Here we search among 11 crystals of space group Cm for an effective electron mass of 0.41 mₑ. A result within 0.01 mₑ counts as a match. We calculate the candidates one after another with LDA in VASP 6.6.1. Before these calculations, the crystal structures had been relaxed with r2SCAN.

For each candidate, the minimum direct gap is already known from earlier calculations. The table that follows lists them.

```
candidate	minimum direct gap (eV)
CaMg2ZnCd2O6	1.3
MgZn2Te2Se	0.8
CuCNO	2.6
CaMg2ZnCd2Se6	1.3
NaLiY2Te4	1.0
CaCu2SnSe3S	0.4
K2Na2H4SeS3	2.6
AlGaIn4N6	0.6
Y2SiGeO7	4.3
CaMg2ZnCd2S6	1.9
BaSrAs2O6	1.9
```

Among crystals of space group Cm, a larger minimum direct gap mostly goes together with a larger effective electron mass, as earlier results show. This gives us a useful hint for choosing the next candidate. We start with Y2SiGeO7, whose effective electron mass comes out as 0.47 mₑ. The result is above the target. Moving to a smaller minimum direct gap leads to CuCNO, whose minimum direct gap is 2.6 eV. The calculation gives 1.55 mₑ. With CuCNO, the value went the wrong way, even though the rule of thumb suggested otherwise. This shows that the minimum direct gap alone does not decide the result. The search goes on. To bring the value down, a crystal with a smaller minimum direct gap is needed. AlGaIn4N6, with a minimum direct gap of 0.6 eV, gives 0.09 mₑ. A linear estimate from the last two results suggests a minimum direct gap of about 1.0 eV. Among the crystals still left, NaLiY2Te4 is nearest, at 1.0 eV. Its result is 0.41 mₑ. This matches the target of 0.41 mₑ, so this crystal is the one we were looking for. The search took four runs.